Goal: an ionisation energy of 5.616 eV ± 0.030 eV among 10 films that contain indium. Candidates are calculated one by one (HSE06@PBE, GPAW). Before these calculations, the structures were relaxed using PBEsol. Known band gaps of the candidates, from earlier calculations:

```
candidate,crystal structure,film,band gap (eV)
In2CdSe4(101),I-42m,10.4 Å,1.8
AlInAsP(11-20),R3m,8.1 Å,1.9
In2Si2O7(110),C2/m,5.2 Å,3.9
Al2InAs3(11-20),P3m1,6.2 Å,1.0
GaInTe5(100),I-4,7.9 Å,1.9
AlIn2P3(11-20),P3m1,4.1 Å,2.6
AlIn2Sb3(100),I-4m2,9.1 Å,1.2
Al3InO6(0001),–,"9 Å, In at the surface",3.6
InN(11-20),–,"7 Å, In at the surface",1.1
AlGa2In3As3P3(010),Cm,6.1 Å,1.0
```

The choice is guided by earlier results for films that contain indium: a larger band gap mostly means a higher ionisation energy.

AlInAsP(11-20) comes first and yields 5.671 eV. To come down, the search turns to a smaller band gap: In2CdSe4(101) (band gap 1.8 eV) yields 6.274 eV. In2CdSe4(101) contradicts the rule of thumb, moving away from the target. The band gap is not all that counts, and the search goes on. To come down, the search turns to a smaller band gap: InN(11-20) (band gap 1.1 eV) yields 5.974 eV. Too high, hence Al2InAs3(11-20), with band gap 1.0 eV, which is smaller. It gives 5.604 eV. This matches 5.616 eV within the tolerance, so this crystal is the one looked for.